**Searching among single layers for a target electron affinity**

This search goes through 11 single layers looking for an electron affinity of 3.951 eV (tolerance 0.080 eV). Each candidate is calculated on its own, using HSE06 in VASP. Before these calculations, all structures had been relaxed with r2SCAN. For a start, here is the band gap of each candidate from earlier calculations.

| candidate | band gap (eV) |
|---|---|
| Ti2W2MoS10 | 0.464 |
| Sc2Sn2S5 | 0.598 |
| MgI2 | 4.631 |
| GeSnO4 | 4.636 |
| ZrHfSn2S8 | 2.160 |
| Bi2Sb2Te4SeS | 1.109 |
| GeSnSe4 | 0.898 |
| B2PN | 2.811 |
| HfTe2 | 0.335 |
| NiBr2 | 3.350 |
| GeSnS4 | 1.852 |

Earlier work on single layers suggests a rule of thumb: where the band gap is larger, the electron affinity is mostly smaller. We follow it here.

1. Run 1 is HfTe2, and the electron affinity comes out as 4.634 eV.
2. Since the value exceeds the target, the next candidate is Bi2Sb2Te4SeS, whose band gap is larger at 1.109 eV. Its result is 4.372 eV.
3. A straight line through the last two results puts the target at a band gap of about 2.353 eV. Of those left, ZrHfSn2S8 (2.160 eV) is closest, and it gives 5.071 eV.
4. Not what the rule of thumb predicted: ZrHfSn2S8 is further off. Band gap isn't everything here. On to the next. Since the value exceeds the target, the next candidate is NiBr2, whose band gap is larger at 3.350 eV. Its result is 3.984 eV.

This one fits 3.951 eV within the tolerance, so the search ends here after four runs.